Here the target is a density of 2.41 g/cm³ for BN (P6_3/mmc), within 0.01 g/cm³, and the quantity we vary is the strain along [11-20] under uniaxial stress. Calculations are done with LDA in SIESTA. Keep in mind that calculations are available only at -2.4, -1.2, 0, +1.2 and +2.4 %, so the answer has to be one of these settings.

We start at +1.2 % and obtain 2.39 g/cm³.

So far the result is too low. Recall that stretching a crystal usually lowers its density. Following that, we try 0 % next and obtain 2.41 g/cm³. The answer is 0 %: the result there, 2.41 g/cm³, meets the target. In total, two runs were needed.